This search asks which of 14 films with (100) faces that contain oxygen reaches a work function of 3.915 eV, within 0.100 eV. We use r2SCAN in the unnamed plane-wave code and calculate one candidate at a time. Before starting, it helps to look at the mean nearest-neighbour distance of the candidates, which earlier calculations have already provided.

| candidate | crystal structure | film | mean nearest-neighbour distance (Å) |
|---|---|---|---|
| LaTiO3(100) | Pnma | 5.6 Å | 2.01 |
| TiIrO4(100) | Cmmm | 9.6 Å | 1.92 |
| Ba6Ca4Pd5O15(100) | – | 10 Å, Ca at the surface | 2.19 |
| Ba6Pd5Pb4O15(100) | – | 10 Å, Pb at the surface | 2.19 |
| Ba6Sr4Pd5O15(100) | – | 10 Å, Sr at the surface | 2.20 |
| Sr2Ca2Bi2O(100) | Imm2 | 7.2 Å | 2.71 |
| TiNbO4(100) | Cmmm | 9.9 Å | 1.92 |
| SrCu2O3(100) | Cmmm | 5.9 Å | 2.00 |
| Sr8Ca4As6O3(100) | – | 7 Å, Ca at the surface | 2.72 |
| RuWO4(100) | Cmmm | 6.8 Å | 1.89 |
| NbWO4(100) | Cmmm | 14.0 Å | 1.96 |
| Ca2CuO3(100) | Immm | 6.5 Å | 1.99 |
| ZrTi2O(100) | Cmmm | 9.3 Å | 2.13 |
| Ba2PdO3(100) | Immm | 5.8 Å | 2.17 |

Our choice was guided by earlier results for films with (100) faces that contain oxygen, which show that those with a larger mean nearest-neighbour distance mostly have a smaller work function. The calculation for TiNbO4(100), the first candidate, gives 4.687 eV. Since we are above the target, we look for a larger mean nearest-neighbour distance. For ZrTi2O(100) it is 2.13 Å, and the result is 3.917 eV. With this result the crystal meets the requirement, and the search stops.